Question: what biaxial strain in the (0001) plane gives HfVN2 (P-6m2) a density of 10.74 g/cm³, within 0.03 g/cm³? Runs at several settings with PET-OMat-S in UPET 0.3.1 answer it. Possible runs are restricted to the settings -1.2, 0, +1.2 and +2.4 %.

Run 1 is at +1.2 %. It gives 10.39 g/cm³. The value so far is too low. Since stretching a crystal usually lowers its density, the next setting should lie on the side that corrects this, so the next run uses 0 %. It gives 10.56 g/cm³.

A straight line through the last two runs reaches the target at about −1.3 %. The nearest available setting is −1.2 %, which gives 10.73 g/cm³. This is within the tolerance, so the search stops here.